Using VASP at the PBEsol level, we searched for the strain along [1-100] under uniaxial stress giving ZrWMo4N6 (P3m1) a mean nearest-neighbour distance of 2.1690 Å, within 0.0010 Å. Calculations can only be run at the following settings: -3, -1.5, 0, +1.5 and +3 %.

At 0 % the result is 2.1630 Å. At this stage the value is too low. Given that stretching a crystal usually moves its atoms apart, the next setting is +3 %, at 2.1688 Å. That falls within the tolerance, which ends the search after two runs.